For Co3NiGe2 (Pm), runs with MACE-MPA-0 in MACE 0.3.16 were used to locate the share of Ge replaced by Si that gives a formation energy of −0.1887 eV/atom ± 0.0100 eV/atom. The search is restricted to the computed settings, namely 0, 25, 50, 75 and 100 %.

The first run, at 100 %, gives −0.4845 eV/atom. A value that is too low at the outermost setting leaves only one direction open. This was the outcome of the first run, and the search continued with 50 %, which gave −0.3332 eV/atom. A straight line through the last two runs reaches the target at about 2 %. The nearest available setting is 0 %, which gives −0.1898 eV/atom. With this result the target of −0.1887 eV/atom is met within the tolerance, and the search ends.